Sought is a crystal among 13 crystals that contain titanium whose maximum zone-centre phonon frequency without LO shift is 342.9 cm⁻¹ (within 10.0 cm⁻¹). Candidates are calculated one after the other with PET-OMat-S, using UPET 0.3.1.

For reference, mean nearest-neighbour distance is listed below for all candidates, taken from calculations made earlier.

```
candidate	mean nearest-neighbour distance (Å)
HfTi2WO8 (Cmmm)	2.00
TiCoPd3Si10 (R3m)	2.44
Hf4TiNbN6 (P3m1)	2.23
TiNbAlMo (F-43m)	2.78
TiTaSi (P-62m)	2.58
Ti3CrCN3 (Pm)	2.07
TiAl2W (I4/mmm)	2.75
ZrTi2CN2 (P3m1)	2.18
CaTiO3 (cubic perovskite)	2.11
ZrTi2NbSi4 (Cmmm)	2.63
Ti3VSi8 (Cm)	2.49
Ti4CrFe2Ni (R3m)	2.54
TiRuBi2O6 (Pmm2)	2.02
```

Among crystals that contain titanium, a larger mean nearest-neighbour distance has mostly been found together with a lower maximum zone-centre phonon frequency without LO shift in earlier results. The choice of the next candidate was guided by this. CaTiO3 is calculated first, and its maximum zone-centre phonon frequency without LO shift comes out as 558.8 cm⁻¹. The value lies above the target, and a candidate with a larger mean nearest-neighbour distance is taken: Ti3VSi8 (2.49 Å), which gives 452.1 cm⁻¹. Too high a value is found, so the search moves to a larger mean nearest-neighbour distance. For TiAl2W, with 2.75 Å, 336.4 cm⁻¹ is obtained. Since the result lies within the tolerance of the target, the search among the crystals is ended here, after three runs.